Going through crystals that contain indium for one with the wanted minimum direct gap

We want a crystal with a minimum direct gap of 1.53 eV, within 0.07 eV, from a list of 10 crystals that contain indium. Method: LAK, program: VASP, one candidate per run. Before these calculations, all structures had been relaxed with PBE. The candidates with their known mean atomic mass:

| candidate | mean atomic mass (u) |
|---|---|
| GaIn4As3P2 (R3m) | 82 |
| AlGa2InO6 (R3) | 38 |
| AlGa2InSb4 (Pmm2) | 96 |
| AlGaIn2As4 (Cm) | 78 |
| Y2Sc4InN7 (R3m) | 41 |
| Ga4InN5 (R3m) | 46 |
| Ga3In3Sb5P (Cm) | 99 |
| LiInTeSe (P3m1) | 82 |
| Y2InN3 (I4/mmm) | 56 |
| LiInTe2 (I-42d) | 94 |

The choice is guided by earlier results for crystals that contain indium, where a higher mean atomic mass mostly came with a smaller minimum direct gap. The first run is AlGa2InO6, giving 3.47 eV. Too high, so we chose LiInTeSe, with a higher mean atomic mass of 82 u. It gives 1.37 eV. From a straight line through the last two results, we'd want a mean atomic mass near 79 u. AlGaIn2As4 comes nearest (78 u) and gives 0.90 eV. The result for AlGaIn2As4 goes against the guide, so there is more at play than mean atomic mass. We keep going. A lower mean atomic mass should raise the result. Candidate Ga4InN5 (46 u) gives 1.20 eV. That falls short. Trying a lower mean atomic mass with Y2Sc4InN7 (41 u) gives 1.57 eV. So this crystal is the one the search was after. Done after five runs.